Finding the thickness of a film with (11-20) faces that gives CdS (wurtzite) a chosen band gap

The task: find the thickness of a film with (11-20) faces at which CdS (wurtzite) has a band gap of 2.667 eV, within 0.030 eV. We calculate with HSE06@PBE in GPAW. Before these calculations, we relax the crystal structures with PBEsol. Runs are available at 4.1, 6.2, 8.3 and 10.3 Å and at no other setting, so the answer must be one of these.

A first calculation at 4.1 Å gives 3.289 eV. Our first choice is the setting at one end of the range, and the result is too high. Only one side is left to search. We continue with 8.3 Å, which gives 2.802 eV. The direction is right and the step too short, so we continue to 10.3 Å and obtain 2.671 eV. We are now within the tolerance, so no further run is needed. The search takes three runs in total.